For KF (rock salt), we search for the pressure at which the density equals 3.12 g/cm³ within 0.03 g/cm³. All runs use r2SCAN in VASP. Runs are possible at 0, 4, 8 and 12 GPa, and at no other setting.

At 0 GPa, the first calculation yields 2.57 g/cm³. The current result is too low. We use the fact that pressure raises the density and choose 8 GPa as the next setting. This run gives 2.99 g/cm³. The last two runs, joined by a straight line, reach the target near 10.5 GPa. The run at 12 GPa, the nearest setting, returns 3.14 g/cm³. We accept this result, since it falls within the tolerance around the target 3.12 g/cm³. The search ends after three runs.